A search among crystals of space group P3m1 that contain sulfur for a given effective electron mass

This search covers 10 crystals of space group P3m1 that contain sulfur. We seek an effective electron mass of 0.63 mₑ within 0.01 mₑ. Each candidate is calculated in turn with GLLB-SC in GPAW. Structural relaxation was done separately, with rev-vdW-DF2.

For each candidate, the band gap is known from earlier calculations. The values are as follows.

```json
[
  {"candidate": "Mo2SeS3", "band gap (eV)": 1.2},
  {"candidate": "ScGe2SbS5", "band gap (eV)": 1.2},
  {"candidate": "ZrSn2SeS5", "band gap (eV)": 1.4},
  {"candidate": "WMoSe3S", "band gap (eV)": 1.2},
  {"candidate": "TiSn2SeS5", "band gap (eV)": 0.6},
  {"candidate": "Zr3Hf2Se3S7", "band gap (eV)": 1.2},
  {"candidate": "ZrHfSn2Se4S4", "band gap (eV)": 1.3},
  {"candidate": "Sn2SeS3", "band gap (eV)": 1.3},
  {"candidate": "Mo2Te3S", "band gap (eV)": 0.4},
  {"candidate": "HfSn2SeS5", "band gap (eV)": 1.4}
]
```

The choice follows a trend from earlier results for crystals of space group P3m1 that contain sulfur: where the band gap is larger, the effective electron mass is mostly smaller.

The search begins with Sn2SeS3, which gives 0.38 mₑ.

Since the value is too low, we try TiSn2SeS5. Its band gap of 0.6 eV is smaller. The result is 1.01 mₑ.

Since the value is too high, we try Mo2SeS3. Its band gap of 1.2 eV is larger. The result is 0.63 mₑ.

It meets the target within the tolerance. The search ends after three runs.